Goal: a density of 6.179 g/cm³ (tolerance 0.020 g/cm³) for BaTiO3 (Amm2), by adjusting the biaxial strain in the (100) plane. Method: PBEsol in VASP 6.6.1. Calculations can be carried out at -2, -1, 0, +1 and +2 % and at no other setting.

At 0 %, the first result was 6.028 g/cm³.

The last value was too low. Because stretching a crystal usually lowers its density, I chose -2 % for the next run, and it gave 6.192 g/cm³. The result lies within the tolerance of the target, so no further runs are needed.